## Search for a target band gap among crystals that contain zinc

We sought the crystal among 11 crystals that contain zinc whose band gap is 1.673 eV, within 0.080 eV. The band gap was calculated for one candidate at a time with PBEsol+D3(BJ) in SIESTA.

For each candidate, the volume per atom has been calculated previously. The values are collected below.

```
candidate,structure,volume per atom (Å³)
ZnSnO2,P2_1/m,14.376
Zn3SeS2,Imm2,20.161
ZnCdAsI,P3m1,27.735
Zn2PCl,P3m1,21.200
Zn2Cu4GeSnSe8,C2,22.034
MgZnO2,Pmn2_1,11.724
MgZnIn4S8,F-43m,21.635
Zn4SeS3,P-43m,19.916
Zn6P3Br2Cl,P31m,22.056
Zn3CdTe4,P-43m,29.090
ZnCd3Te4,P-43m,31.785
```

For crystals that contain zinc, earlier results indicate that the band gap is mostly smaller where the volume per atom is larger. The choice of candidates follows this trend.

1. For the first candidate, Zn3SeS2, the band gap came out as 1.983 eV.
2. The value was too high. The next candidate, Zn6P3Br2Cl, has a larger volume per atom of 22.056 Å³, and it gave 0.000 eV.
3. The value was too low. The next candidate, Zn2PCl, has a smaller volume per atom of 21.200 Å³, and it gave 0.000 eV.

The search ended without a match. Given the results so far and the rule that guided the search, the wanted crystal should have a volume per atom between 20.161 Å³ and 21.200 Å³. None of the untried candidates falls within this interval. The closest result was that of Zn3SeS2, at 1.983 eV.